### Finding the strain along [001] under uniaxial stress that gives GaIn2Sb2P (I-4m2) a set uniaxial stress

Using r2SCAN in VASP, we searched for the strain along [001] under uniaxial stress giving a uniaxial stress of 1.15 GPa for GaIn2Sb2P (I-4m2), to within 0.10 GPa. Only the settings -2, -1, +1 and +2 % were accessible to the calculations.

We started at −1 %, which gave −0.61 GPa.
The value was too low. Since more stretching needs more tensile stress, the next run used +1 %, which gave 0.51 GPa.
From a straight line through the last two points, the target lay at about +2.1 %. The run at +2 %, the nearest setting, gave 1.10 GPa.
The value was within the tolerance, which ended the search.

For reference, the table gives every run in the order it was made.

```
strain (%),uniaxial stress (GPa)
-1,-0.61
1,0.51
2,1.10
```